The task in this exercise is to find the pressure that brings the mean nearest-neighbour distance of YbMnReSb2 (P3m1) to 2.7268 Å, to within 0.0020 Å, using PBE as implemented in VASP. Calculations are available only at the following settings: 0, 1, 2 and 4 GPa.

To start, we try 0 GPa, which gives 2.7362 Å. So far the result is too high. We know that pressure usually brings the atoms closer together. Following that, the next run uses 2 GPa and yields 2.7187 Å. The linear estimate from the last two runs is about 1.1 GPa. Taking the nearest setting, 1 GPa, we find 2.7269 Å. With this result inside the tolerance, the search ends after three runs.

For reference, all runs from this exercise are collected here in the order they were carried out.

| pressure (GPa) | mean nearest-neighbour distance (Å) |
|---|---|
| 0 | 2.7362 |
| 2 | 2.7187 |
| 1 | 2.7269 |